Screening films that contain boron for a target minimum direct gap

Calculations with r2SCAN in the unnamed code are run on 16 films that contain boron in turn. The aim is a minimum direct gap of 1.645 eV. The tolerance is 0.100 eV.

For each candidate, the mean nearest-neighbour distance is already known from earlier calculations. The table shows these values.

```
candidate         crystal structure    film  mean nearest-neighbour distance (Å)
BAsO4(100)                      I-4   4.6 Å                                1.480
AlGaBAs3(11-20)                P3m1   3.8 Å                                2.188
GaBSb2(11-20)                   R3m   8.0 Å                                2.356
InBSbN(11-20)                   R3m   3.6 Å                                1.783
BP(11-20)                  wurtzite   6.3 Å                                1.892
LiGeBO4(100)                    I-4   9.0 Å                                1.564
CuBSe2(110)                   I-42d   7.4 Å                                2.105
AlCu2BS4(100)                   I-4  10.1 Å                                2.033
Ga2BSbAs2(11-20)               P3m1   9.7 Å                                2.273
BSbO4(110)                 I4_1/amd   6.7 Å                                1.591
LaBC(100)                      I4mm   9.9 Å                                1.804
InB3Sb2P2(11-20)                R3m   7.4 Å                                2.111
YB6(111)                      Pm-3m   4.7 Å                                1.789
AlBSb2(11-20)                   R3m   8.1 Å                                2.365
BN(110)                 zinc blende   7.6 Å                                1.510
Sr2MgB2O6(100)                 C2/m  11.8 Å                                1.657
```

For films that contain boron, earlier results show a trend. Where the mean nearest-neighbour distance is larger, the minimum direct gap is mostly smaller. The choice of candidates follows this trend.

The first candidate is CuBSe2(110). Its minimum direct gap comes out as 1.356 eV.

The target is higher than this result. The next choice is AlCu2BS4(100), whose mean nearest-neighbour distance is smaller, at 2.033 Å. It gives 1.215 eV.

AlCu2BS4(100) breaks the expected tendency. Its result is further from the target than before. The mean nearest-neighbour distance is therefore not the only factor. Since the value is too low, the next crystal needs a smaller mean nearest-neighbour distance. LaBC(100) has a mean nearest-neighbour distance of 1.804 Å. Its calculated value is 1.061 eV.

The result for LaBC(100) moved away from the target, against the rule of thumb. So the mean nearest-neighbour distance is not all that counts. The search continues. Since the value is too low, the next crystal needs a smaller mean nearest-neighbour distance. Sr2MgB2O6(100) has a mean nearest-neighbour distance of 1.657 Å. Its calculated value is 3.929 eV.

From the two latest results, a linear estimate puts the target at a mean nearest-neighbour distance of 1.774 Å. The next candidate is InBSbN(11-20), whose mean nearest-neighbour distance is 1.783 Å. The calculation gives 1.676 eV.

This crystal is the one that was looked for. The search ends here.